The search covers 9 crystals of three elements. The goal is a maximum zone-centre phonon frequency without LO shift within 20 cm⁻¹ of 547 cm⁻¹, computed with PBE+D4 in the unnamed plane-wave code for one candidate after another.

Earlier calculations give the mean nearest-neighbour distance of each candidate:

```
candidate        mean nearest-neighbour distance (Å)
Hg2TeSe (R3m)                                 2.7109
Zn2TeSe (R3m)                                 2.4978
GaInN2 (R-3m)                                 2.1928
MgZn2O3 (P-3m1)                               2.1267
Cd2TeSe (R3m)                                 2.6907
KLiSe (P4/nmm)                                2.8594
Ga2TeSe (R3m)                                 2.5053
Al2TeSe (R3m)                                 2.5476
In2TeSe (R3m)                                 2.7541
```

Among crystals of three elements, a larger mean nearest-neighbour distance has mostly gone with a lower maximum zone-centre phonon frequency without LO shift in earlier results, and the search uses this.

The search starts with Hg2TeSe, which yields 158 cm⁻¹. The last result is below the target, so MgZn2O3 follows, whose mean nearest-neighbour distance of 2.1267 Å is smaller. It yields 555 cm⁻¹. This is the crystal the search was looking for. It took two runs.